Effect of strain along [0001] under uniaxial stress on the minimum direct gap of GaAgO2 (R-3m)

The question is which strain along [0001] under uniaxial stress brings the minimum direct gap of GaAgO2 (R-3m) to 2.406 eV, within 0.020 eV. It is answered with r2SCAN in VASP. The data set covers -0.8, 0, +0.8 and +1.6 % and no other settings.

Run 1 is at 0 %. The result is 2.294 eV. Too low. A single run gives no direction, so we try +1.6 %. The result is 2.077 eV.

A linear estimate places the target at about -0.83 %. So the next run is at -0.8 %, which gives 2.396 eV. The result is within the tolerance, so no further run is needed.